## Search over strain along [001] under uniaxial stress for a target volume per atom in TiPd3 (Cu3Au type)

Calculations with LDA in Quantum ESPRESSO 7.5 are used to find the strain along [001] under uniaxial stress at which the volume per atom of TiPd3 (Cu3Au type) equals 14.059 Å³ to within 0.007 Å³. Runs can only be made at the following settings: -1.6, -0.8, 0, +0.8 and +1.6 %.

The first run, at 0 %, gives 14.118 Å³.

Status: the value is too high. It is known that stretching a crystal usually gives it more volume. Setting -0.8 % lies on the side this indicates, and its result is 14.086 Å³.

A straight line through the two latest points meets the target near -1.48 %, so -1.6 % is chosen. Result: 14.055 Å³.

That meets the target of 14.059 Å³ within the set tolerance, so no further runs are needed.